The task is to find, among 11 crystals that contain lithium, a crystal whose formation energy is -1.749 eV/atom within 0.100 eV/atom. Each candidate is computed in turn with vdW-DF-cx in SIESTA 5.4.2.

Before starting, we collect the volume per atom of each candidate from earlier calculations in a table.

| candidate | structure | volume per atom (Å³) |
|---|---|---|
| Li2TiO3 | C2/c | 8.70 |
| Li2ZnO2 | P2_1/c | 10.34 |
| Li2InNi | F-43m | 14.89 |
| LiHfAlPd | F-43m | 15.62 |
| Li2TiWO6 | R3 | 10.14 |
| LiInGe | half-Heusler | 21.49 |
| LiGaGe | half-Heusler | 18.31 |
| LiNbSe2O7 | Cmcm | 13.24 |
| LiNbAlSbO6 | Pm | 11.88 |
| LiLaSO | P4/nmm | 17.41 |
| NaLiNbO2 | P3m1 | 12.74 |

Earlier results for crystals that contain lithium show that those with a larger volume per atom mostly have a higher formation energy. This guides the choice of the next candidate.

The first candidate is LiInGe, whose formation energy comes out as -0.251 eV/atom. To bring the result down, the search picks a crystal with a smaller volume per atom: LiHfAlPd (15.62 Å³). It gives -0.570 eV/atom. To bring the value down, LiNbAlSbO6 is calculated (volume per atom 11.88 Å³, smaller): -2.492 eV/atom. Next, a linear estimate gives a volume per atom of about 13.33 Å³, and LiNbSe2O7, with 13.24 Å³, is the closest candidate left. It gives -1.534 eV/atom. A straight line through the last two results puts the target at a volume per atom of about 12.93 Å³. Of the remaining candidates, NaLiNbO2 (12.74 Å³) comes nearest and gives -1.840 eV/atom. Since this crystal meets the target, the search is complete after five runs.